### Volume per atom of Al (fcc) as a function of share of Al replaced by Co

The target is a volume per atom of 10.792 Å³ for Al (fcc), with a tolerance of 0.200 Å³. The setting varied is share of Al replaced by Co, and each point is calculated with optB88-vdW in SIESTA. Only 0, 25, 50, 75 and 100 % can be used as settings for the runs.

The first run, at 25 %, gives 13.793 Å³. The value is above the target. To see the direction of change, the next run is at 0 %, which gives 16.885 Å³. The last two runs, joined by a straight line, point to about 49 %. At 50 %, the nearest setting available, the result is 11.715 Å³. The direction is right, so the search continues further, to 75 %, and obtains 11.425 Å³. The last step went the right way but not far enough. Going further, to 100 %, gives 10.834 Å³. This is within the tolerance, so the search ends after five runs.